Among 15 crystals that contain nickel, which one comes to a Debye temperature of 378.16 K, within 4.00 K? To find out, EAM calculations are run in LAMMPS, one crystal at a time. Earlier calculations give the following values of mean nearest-neighbour distance for the candidates.

| candidate | mean nearest-neighbour distance (Å) |
|---|---|
| FeNiPdPt (Pmm2) | 2.6028 |
| CoNiPt4 (P4/mmm) | 2.6025 |
| Fe2Co2Ni3Pd (Pmm2) | 2.5168 |
| Ni2PdPt (P2/m) | 2.6037 |
| Fe3Co4Ni5 (Pmm2) | 2.5050 |
| Fe2NiPt (Pmm2) | 2.5434 |
| CoNi3Cu8Ag4 (P3m1) | 2.5688 |
| Co2NiPd (P-6m2) | 2.5142 |
| Fe3CoNi6Pt2 (Pm) | 2.4923 |
| CoNiPt (P2/m) | 2.5198 |
| Fe2CoNi4Pd (C2/m) | 2.5490 |
| Fe3CoNi5Pt3 (Pmm2) | 2.5392 |
| FeNi6Pt (P4/mmm) | 2.4892 |
| CoNiPd2Pt2 (P2_1/m) | 2.6027 |
| NiCu7 (Fm-3m) | 2.5530 |

For crystals that contain nickel, earlier results suggest that mean nearest-neighbour distance and Debye temperature move in opposite directions: a larger mean nearest-neighbour distance usually means a lower Debye temperature. This is how the candidates are chosen.

Candidate 1 is Fe3CoNi5Pt3. The calculation gives 303.79 K.

Too low, so a smaller mean nearest-neighbour distance is wanted next. Fe3CoNi6Pt2, with 2.4923 Å, gives 327.22 K.

That is below the target, so the next candidate has a smaller mean nearest-neighbour distance: FeNi6Pt, at 2.4892 Å. It gives 375.99 K.

Since this lies within the tolerance, the search ends with this crystal.